# Matching a wanted maximum zone-centre phonon frequency without LO shift within crystals with the zinc-blende structure: a computational search

This search covers 15 crystals with the zinc-blende structure and targets a maximum zone-centre phonon frequency without LO shift of 188.0 cm⁻¹ within 10.0 cm⁻¹. The maximum zone-centre phonon frequency without LO shift is calculated for each candidate in turn, with PET-OMAD-S in UPET. For all candidates, the mean atomic mass is known in advance:

| candidate | mean atomic mass (u) |
|---|---|
| AlAs | 51.0 |
| TiGe | 60.2 |
| BaO | 76.7 |
| BeTe | 68.3 |
| BeSe | 44.0 |
| TiN | 30.9 |
| AlP | 29.0 |
| HgS | 116.3 |
| CuBr | 71.7 |
| MgTe | 76.0 |
| GaAs | 72.3 |
| ZnTe | 96.5 |
| MgO | 20.2 |
| LiI | 66.9 |
| HgSe | 139.8 |

We are guided by a trend from earlier results for crystals with the zinc-blende structure: a higher mean atomic mass mostly comes with a lower maximum zone-centre phonon frequency without LO shift.

Our first calculation, for MgTe, yields 235.9 cm⁻¹. To bring the value down, the search moves to a higher mean atomic mass and takes ZnTe (96.5 u), which gives 183.8 cm⁻¹. This crystal is the one we were looking for, and the search ends here after two runs.